We are given 13 crystals that contain magnesium and wish to find one whose band gap lies within 0.10 eV of 0.75 eV. The band gap is computed for a single candidate at a time, with LDA in FLEUR. Before these calculations were made, each structure was relaxed using PBEsol. The table lists the candidates together with their mean atomic masses, which are already known.

| candidate | mean atomic mass (u) |
|---|---|
| SrMg2N2 (P-3m1) | 33 |
| MgAl2 (cubic Laves) | 26 |
| CaMgO2 (P4/mmm) | 24 |
| MgSe (NiAs type) | 52 |
| MgAgSb (half-Heusler) | 85 |
| SrMgCuBi2 (P3m1) | 119 |
| MgHgSe2 (P3m1) | 96 |
| KMgH3 (cubic perovskite) | 13 |
| CaMgO2 (R-3m) | 24 |
| MgCuAg (Imma) | 65 |
| Mg2HfTiO6 (P4/mmm) | 37 |
| MgNi3C (Pm-3m) | 42 |
| MgO (P4_2/mnm) | 20 |

For crystals that contain magnesium, earlier results indicate that the band gap is mostly smaller where the mean atomic mass is higher. We let this steer the search. We begin with KMgH3, and its band gap is found to be 2.18 eV. The result is above the target. The next candidate should have a higher mean atomic mass, and MgNi3C, at 42 u, gives 0.00 eV. The straight line through the last pair of results reaches the target at a mean atomic mass of about 32 u. We therefore take SrMg2N2, whose mean atomic mass is 33 u, and find 1.85 eV. From a linear estimate, a mean atomic mass of about 38 u should hit the target. Of the remaining crystals, Mg2HfTiO6 is closest at 37 u, and its result is 0.71 eV. With this result we have found the crystal sought, and the search ends.